We search 10 films that contain indium for one with a surface energy of 0.61 J/m², within 0.03 J/m², and calculate the surface energy with LDA in SIESTA 5.4.2 for one candidate at a time.

The candidates and their mean nearest-neighbour distances, known from earlier calculations, appear in the table.

```
candidate,crystal structure,film,mean nearest-neighbour distance (Å)
InSb(100),I-4m2,14.5 Å,2.9627
InP(10-10),wurtzite,10.9 Å,2.5015
InCuTe2(110),I-42d,6.5 Å,2.5815
InAg(11-20),WC type,6.4 Å,2.7760
InAs(110),zinc blende,8.8 Å,2.6141
ScInN2(110),P4/mmm,6.9 Å,2.2132
Li2InPd(110),F-43m,4.5 Å,2.6194
Sc5InN6(100),C2/m,6.8 Å,2.1915
InBi(100),P4/nmm,7.3 Å,3.1492
GaInBiSb(11-20),R3m,9.1 Å,2.7178
```

The choice follows a trend from earlier results for films that contain indium: where the mean nearest-neighbour distance is larger, the surface energy is mostly lower.

For InAs(110), the first candidate, we get 0.65 J/m². To bring the value down, we take Li2InPd(110), a crystal with a larger mean nearest-neighbour distance of 2.6194 Å. The result is 1.03 J/m². Li2InPd(110) does not follow the rule of thumb: its result moves away from the target. Other factors besides mean nearest-neighbour distance play a part, and we keep searching. We are above the target and move to a larger mean nearest-neighbour distance: InSb(100), at 2.9627 Å, yields 0.59 J/m². The result identifies this crystal as the one sought, which completes the search.